Finding the biaxial strain in the (001) plane at which Pb3Se2S (Immm) has a desired density

Calculations with SevenNet-0 in SevenNet were used to locate the biaxial strain in the (001) plane at which the density of Pb3Se2S (Immm) came to 7.527 g/cm³, within 0.010 g/cm³. Only the settings 0, +1.2, +2.4 and +3.6 % were available for the calculations.

We started at 0 % and obtained 7.725 g/cm³. Because stretching a crystal usually lowers its density and the last result was too high, the search proceeded to +2.4 %. This run gave 7.589 g/cm³. A straight line through the last two runs reached the target at about +3.5 %. The nearest available setting, +3.6 %, gave 7.526 g/cm³. This value fell within the tolerance, so the search was concluded after three runs.